In this example we search 8 single layers for an ionisation energy of 8.17 eV, allowing 0.10 eV, and we calculate the ionisation energy of one candidate at a time with LDA in GPAW with local orbitals. All crystal structures had first been relaxed with r2SCAN, and the calculations were then carried out on those structures. Before starting, we list the band gap of each candidate, which is known from earlier calculations.

```
candidate  band gap (eV)
CdGeBr6            1.411
CdMoSO6            2.761
CdMoTeO6           3.069
GaSe               1.814
AlSe               1.884
InSe               1.362
CdMoSeO6           3.119
HgGeBr6            1.307
```

Our choice is guided by earlier results for single layers, in which a larger band gap mostly went along with a higher ionisation energy.

Our first choice is HgGeBr6, for which we obtain 6.70 eV.

As the last result is too low, we pick AlSe, whose band gap of 1.884 eV is larger, and find 5.73 eV.

Against the rule of thumb, the result for AlSe moved away from the target, so the band gap alone does not settle the matter. We proceed with the next step. To raise the result, a candidate with a larger band gap is selected: CdMoSeO6 (3.119 eV), giving 8.59 eV.

By a linear estimate from the last two results, the target should lie at a band gap of about 2.938 eV. The candidate left that comes nearest is CdMoTeO6, with 3.069 eV, and its result is 8.19 eV.

Since this is within the tolerance of the target, this crystal is the one we were looking for.